### Finding a crystal with a chosen mean nearest-neighbour distance among crystals that contain zinc

Which of 14 crystals that contain zinc has a mean nearest-neighbour distance of 2.359 Å, within 0.030 Å? The mean nearest-neighbour distance is calculated for one candidate at a time with PET-OMat-S in UPET. For each candidate, the mean atomic mass is already known:

| candidate | mean atomic mass (u) |
|---|---|
| Mn3ZnTe4 (P-43m) | 92.6 |
| Ta6ZnNi (Pm-3) | 151.2 |
| Zn4As2S (P4/mmm) | 63.3 |
| TiZnO3 (R-3) | 32.2 |
| Zn4SeS3 (P3m1) | 54.6 |
| ZnCdMo2O8 (P2) | 41.5 |
| ZnCd3Se2S2 (Fmm2) | 78.1 |
| Zn2SeS (Pmn2_1) | 60.4 |
| MnZnSe2 (R3m) | 69.6 |
| ZnHg2SeS2 (Imm2) | 101.6 |
| Ba4MgZnAs4 (I222) | 93.9 |
| MgZn2Cd3O6 (P31m) | 49.0 |
| Zn3CdTeS3 (Pmm2) | 66.5 |
| ZnPbS2 (P6_3mc) | 84.2 |

In earlier results for crystals that contain zinc, mean atomic mass and mean nearest-neighbour distance have mostly risen together, a higher mean atomic mass going with a larger mean nearest-neighbour distance. This helps decide which candidate to try. The search starts with TiZnO3, whose mean nearest-neighbour distance comes out as 1.917 Å. Since the value is too low, the search turns to a higher mean atomic mass, choosing ZnCd3Se2S2 (78.1 u). It gives 2.487 Å. On a straight line through the two latest results, the target corresponds to a mean atomic mass near 67.8 u. Next is Zn3CdTeS3, the closest of those left at 66.5 u. It gives 2.449 Å. By a linear estimate from the last two results, the target lies near a mean atomic mass of 39.0 u. The closest remaining candidate is ZnCdMo2O8 (41.5 u), which gives 1.885 Å. A straight line through the last two results puts the target at a mean atomic mass of about 62.5 u. Among the crystals left, Zn4As2S comes nearest, at 63.3 u, and gives 2.565 Å. Joining the last two results with a straight line points to a mean atomic mass of roughly 56.7 u. Of those left, Zn4SeS3, at 54.6 u, is nearest. It gives 2.372 Å. This crystal is the one that was looked for, so the search ends after six runs.